At which share of Te replaced by Se does the mean nearest-neighbour distance of Cd3HgTe3S (R3m) come to 2.67 Å, within 0.01 Å? The following runs with PET-OMat-S+D3(BJ) in UPET 0.3.1 settle this. In this workflow the setting can take the values 0, 33.3, 66.7 and 100 % and nothing in between.

We start at 33.3 % and obtain 2.64 Å.

Since the result is too low and a single point says nothing about the direction, we add a run at 100 %, which gives 2.59 Å.

Since the last step went the wrong way, we switch to 0 % and get 2.67 Å.

The result is within the tolerance, which ends the search.